## Biaxial strain in the (100) plane needed to reach a target mean nearest-neighbour distance for Ca4HfN4 (P-1)

At which biaxial strain in the (100) plane does the mean nearest-neighbour distance of Ca4HfN4 (P-1) reach 2.2284 Å, within 0.0010 Å? Calculations with PET-OMat-S in UPET 0.3.1 answer this. Runs are possible only at -2, -1, 0, +1 and +2 %.

A first calculation at 0 % returns 2.2347 Å. It is known that stretching a crystal usually moves its atoms apart. With the current value too high, that points to -1 %, and the run there gives 2.2281 Å.

This falls within the tolerance, so the search for 2.2284 Å ends with two runs. Exactly 2.2284 Å would correspond, by interpolation, to about -0.95 %.